The biaxial strain in the (0001) plane is sought at which the volume per atom of ZrSn4Se2S8 (P3m1) comes to 23.25 Å³, to within 0.02 Å³. Runs use PBE+D3(BJ) with VASP 6.6.1. Calculations are available only at 0, +0.5, +1 and +1.5 %.

First run: 0 %, giving 22.98 Å³.

The current result is too low, and stretching a crystal usually gives it more volume. The search therefore moves to +1 %. This gives 23.25 Å³. This meets the target: at +1 % the result is 23.25 Å³, after two runs.